At what pressure does the lattice parameter c of SnSiO4 (Cmmm) come to 2.989 Å, within 0.001 Å? This is settled by calculations with PBE in SIESTA 5.4.2. Calculations are available only at 0, 2, 4 and 8 GPa.

The search starts at 0 GPa, which gives 3.016 Å. The result is too high, and because pressure usually shortens the lattice parameters, the search moves to 4 GPa, where the value is 3.002 Å. A linear estimate from the last two runs puts the target near 7.7 GPa. The closest setting available is 8 GPa, which gives 2.990 Å. With this value inside the tolerance, no further runs are needed.